Biaxial strain in the (001) plane needed for a chosen strain normal to the plane in WO3 (P4/nmm)

At what biaxial strain in the (001) plane does the strain normal to the plane of WO3 (P4/nmm) reach -1.3 %, within 0.2 %? Calculations with r2SCAN in VASP were used to find out. Calculations are available only at the following settings: -1.6, -0.8, +0.8 and +1.6 %.

The first run, at -1.6 %, gives 1.8 %. The value so far is too high. Since a crystal that is stretched in a plane usually gets thinner across it, the next setting to try is -0.8 %, which gives 0.8 %. From the last two runs, a linear estimate places the target at about +0.88 %. At +0.8 %, the closest available setting, the result is -0.7 %. A straight-line estimate through the last two runs lands at about +1.44 %. Since +1.6 % is the nearest available setting, that was run next, giving -1.3 %. The search is finished: the result lies within the tolerance, reached in four runs.